Which of the films with (100) faces has the wanted ionisation energy

The task is to find, among 10 films with (100) faces, one with an ionisation energy of 6.70 eV, to within 0.09 eV. Each candidate is calculated separately with rSCAN in VASP 6.6.1. All structures were first relaxed with r2SCAN. Only then were the listed properties calculated, with a different method.

Previous calculations provide the band gap of each candidate. They are listed in the table below.

| candidate | crystal structure | film | band gap (eV) |
|---|---|---|---|
| SrAgSF(100) | P4/nmm | 8.1 Å | 1.25 |
| Zn3TeSeS(100) | Imm2 | 8.1 Å | 1.98 |
| HfO2(100) | Pca2_1 | 7.8 Å | 4.60 |
| AlIn2Sb3(100) | I-4m2 | 6.8 Å | 0.32 |
| Pb4Te3S(100) | C2/m | 21.8 Å | 1.04 |
| LaTaSiGeO8(100) | I-4m2 | 10.4 Å | 3.01 |
| BSbO4(100) | I-4 | 7.2 Å | 3.30 |
| ZrSO(100) | P4/nmm | 3.6 Å | 2.37 |
| Mg5Te3Se2(100) | C2/m | 4.6 Å | 1.94 |
| Al2Ga3Sb4As(100) | Imm2 | 8.6 Å | 0.73 |

Earlier data on films with (100) faces show a tendency that helps here. Those with a larger band gap mostly also have a higher ionisation energy, and the next candidate is chosen accordingly. We begin with Pb4Te3S(100). Its ionisation energy comes out as 5.31 eV. Since the result lies below the target, we turn to a crystal with a larger band gap. This is ZrSO(100), at 2.37 eV, and it gives 6.75 eV. The search ends with this crystal, after two runs.